A search was made for the pressure that brought the minimum optical phonon frequency of TaNi2 (I4/mmm) to 184.4 cm⁻¹, within 1.0 cm⁻¹, using calculations with PET-MAD-S 1.6 in UPET. Runs were possible only at the following settings: 0, 5, 10 and 15 GPa.

The initial setting was 0 GPa, for which 176.7 cm⁻¹ was obtained. Since the first run already lay at an end of the range and fell below the target, the remaining choices lay on a single side. The search moved to 10 GPa, where the result was 191.3 cm⁻¹.

A straight line through the last two results reached the target at about 5.3 GPa. The nearest available setting was 5 GPa, which gave 184.2 cm⁻¹. The target was reached at 5 GPa, with a value of 184.2 cm⁻¹. The search had taken three runs.